## The pressure at which MgSnO2 (P4mm) attains a given mean nearest-neighbour distance

A search was made for the pressure at which the mean nearest-neighbour distance of MgSnO2 (P4mm) equals 2.0193 Å to within 0.0007 Å, using LDA as implemented in Quantum ESPRESSO. Calculations are available only at 0, 2, 4 and 6 GPa, so the search is confined to these settings.

The value obtained at 4 GPa, the starting point, is 2.0146 Å. Because pressure usually brings the atoms closer together, a result that is too low points to the side of the range where 0 GPa lies, and the run at that setting gave 2.0250 Å. According to a linear estimate from the last two runs, the target lies near 2.2 GPa. At 2 GPa, the nearest setting available, the calculation yields 2.0192 Å. That result falls within the tolerance, which brought the search to an end.